A screen of crystals that contain bismuth by transverse speed of sound

The aim is to find, among 11 crystals that contain bismuth, a crystal whose transverse speed of sound is 1.630 km/s to within 0.040 km/s. Candidates were calculated one after another using MACE-MPA-0 in MACE. For every candidate, the mean atomic mass is known beforehand and given below.

| candidate | mean atomic mass (u) |
|---|---|
| TiMnBiAs (P3m1) | 96.7 |
| Bi4TeSeO4 (Cmmm) | 110.6 |
| SmCuBiO4 (I4mm) | 69.6 |
| GaBiSb2Se6 (P1) | 99.6 |
| AlGaBi2O6 (R3) | 61.1 |
| Cu2SnBi (P-6m2) | 113.7 |
| Bi2SbAs5Te6 (Pm) | 120.0 |
| BaAuBi (P6_3/mmc) | 181.1 |
| NiSnBi2O6 (R3) | 69.1 |
| LaScFeBiO6 (R3) | 54.5 |
| FeRuBi2O6 (R3) | 67.1 |

In earlier results for crystals that contain bismuth, crystals with a higher mean atomic mass have mostly shown a lower transverse speed of sound. This observation is used to choose among the candidates.

Starting with BaAuBi, the result is 1.465 km/s.

To raise the result, a candidate with a lower mean atomic mass is needed. Bi2SbAs5Te6, at 120.0 u, gives 1.465 km/s.

The value lies below the target. Bi4TeSeO4, whose mean atomic mass is lower at 110.6 u, is therefore calculated next and gives 1.602 km/s.

Since the value is within the tolerance, this crystal is identified as the one sought, and no further candidates need to be examined.